Reaching a target transverse strain in K2SnAs2S6 (P-3) by varying the strain along [11-20] under uniaxial stress

The question: at which strain along [11-20] under uniaxial stress does the transverse strain of K2SnAs2S6 (P-3) reach -0.416 %, within 0.050 %? Calculations with PBEsol in GPAW 26.7.0 answer it. Only the settings -1.5, -0.75, +0.75 and +1.5 % are open to us.

The starting point is -1.5 %. There the value is 0.476 %. So far the value is too high. We know that a crystal that is stretched in one direction usually shrinks across it. The search therefore moves to -0.75 %. The result is 0.225 %. The last two runs define a straight line. That line hits the target at roughly +1.17 %. The run at +1.5 %, the nearest setting, gives -0.450 %. This falls within the tolerance. No further runs are needed.